Which of these 13 crystals that contain lead has an effective electron mass of 0.364 mₑ, within 0.020 mₑ? Each candidate is calculated in turn, with PBEsol in the unnamed code.

We start from known values. Earlier calculations give the following minimum direct gap for the candidates:

```
candidate      structure  minimum direct gap (eV)
Pb2SeS              P3m1                     1.07
ZrHfSn2Pb4O12       Amm2                     2.42
SnPbB2O6             R-3                     3.87
BaZr2PbO6           Pmm2                     3.53
CsRbPb2Cl6        Pmn2_1                     3.34
MgSnPbBr6           P312                     1.91
MgPb5Te3Se3         P3m1                     1.08
Pb2ClF3              R3m                     3.91
Sr2HfPbO6          Fm-3m                     2.63
BaZr2PbO6          Fm-3m                     3.05
Pb2TeSe             R-3m                     0.42
SnPb3O6              R-3                     1.39
Sr4SnPbO8           C2/m                     2.19
```

Earlier data on crystals that contain lead help here. Those with a larger minimum direct gap tend to have a larger effective electron mass. So the minimum direct gap points to the next candidate.

ZrHfSn2Pb4O12 is calculated first. It gives 0.339 mₑ. The last result is too low. So a crystal with a larger minimum direct gap is next: Sr2HfPbO6, with 2.63 eV. It gives 0.312 mₑ. For Sr2HfPbO6 the value went the wrong way. The rule of thumb failed here. The minimum direct gap is not the only factor. The search continues. Since the result is too low, the next candidate has a larger minimum direct gap. This is BaZr2PbO6 (Fm-3m), with 3.05 eV. Its result: 0.366 mₑ. This is the crystal that was sought.